Matching a wanted ionisation energy among films with (100) faces

Among 13 films with (100) faces, we seek one whose ionisation energy is 4.93 eV, within 0.10 eV. Calculations with LDA in the unnamed plane-wave code check the candidates one at a time.

Earlier calculations give the band gap of each candidate. The table lists them.

| candidate | crystal structure | film | band gap (eV) |
|---|---|---|---|
| YBiTeO2(100) | I4mm | 3.9 Å | 1.59 |
| Bi2SeO2(100) | I4/mmm | 7.7 Å | 1.37 |
| Si2Ge3C(100) | Imm2 | 3.6 Å | 0.81 |
| Te5Se(100) | C2 | 17.6 Å | 0.38 |
| In4Se3(100) | Pnnm | 12.1 Å | 0.16 |
| TiO2(100) | C2/m | 5.8 Å | 3.36 |
| ZrSi3O8(100) | Cmmm | 8.9 Å | 1.95 |
| CeO2(100) | I4_1/amd | 4.2 Å | 1.71 |
| SiGeN2O(100) | P2_1 | 9.5 Å | 3.00 |
| GaIn3Te4(100) | I-42m | 4.1 Å | 0.32 |
| BaBiClO2(100) | Cmcm | 11.6 Å | 1.81 |
| Sr2ZrTiO6(100) | I4/m | 5.6 Å | 3.65 |
| Al2GaInN4(100) | I-4 | 4.5 Å | 0.77 |

Earlier results give a useful hint, at least for films with (100) faces. The band gaps and ionisation energies mostly move together. So a candidate with a larger band gap likely has a higher ionisation energy. The search begins with Te5Se(100). The calculation gives 5.13 eV. Too high. In4Se3(100) has a smaller band gap, namely 0.16 eV, so it comes next. It gives 4.52 eV. A straight line through the last two results puts the target at a band gap of about 0.31 eV. Of the crystals left, GaIn3Te4(100) comes closest, at 0.32 eV. It gives 4.99 eV. That is close enough to 4.93 eV. The search among the crystals ends here.